The aim is to find, among 15 crystals that contain molybdenum, a crystal whose formation energy is −0.4410 eV/atom to within 0.0600 eV/atom. Candidates are calculated one after another using LDA in VASP.

Known values of mean atomic mass for the candidates are listed in the following table.

| candidate | structure | mean atomic mass (u) |
|---|---|---|
| TaNbAgMo3 | Cmm2 | 111.60 |
| TiTaMo4 | Cmmm | 102.10 |
| W2Mo | Cmme | 154.54 |
| Zr2Mo3N5 | R-3m | 54.03 |
| TaNbNiMo3 | Cmm2 | 103.40 |
| TiMoN2 | P-6m2 | 42.96 |
| TiMoC | P3m1 | 51.94 |
| V4WMoO16 | C2 | 33.62 |
| VMo | CsCl type | 73.45 |
| AgMo | P4/mmm | 101.91 |
| W2MoSi6 | C222 | 70.24 |
| AlRu2Mo | Heusler | 81.27 |
| WMoS4 | P-3m1 | 68.01 |
| IrMoSi | half-Heusler | 105.42 |
| W3MoN4 | Pmn2_1 | 87.94 |

Among crystals that contain molybdenum, a higher mean atomic mass has in earlier results mostly gone together with a higher formation energy. The search makes use of this tendency. AlRu2Mo is calculated first. Its formation energy is −0.2953 eV/atom. Since the value exceeds the target, the next candidate has a lower mean atomic mass. This is VMo (73.45 u), which yields −0.1356 eV/atom. Against expectation, VMo gives a value further from the target. Mean atomic mass evidently does not decide the outcome alone, and the search proceeds. Being too high, the last result points to a lower mean atomic mass. Zr2Mo3N5, with 54.03 u, is calculated next and gives −1.1819 eV/atom. On a linear estimate from the last two results, a mean atomic mass of roughly 67.78 u is required. The nearest remaining candidate is WMoS4, at 68.01 u, which yields −1.0567 eV/atom. Since the value falls short of the target, the next candidate has a higher mean atomic mass. This is W2MoSi6 (70.24 u), which yields −0.4320 eV/atom. Since the value is sufficiently close to the target of −0.4410 eV/atom, this is the crystal that was being looked for. The search required five runs.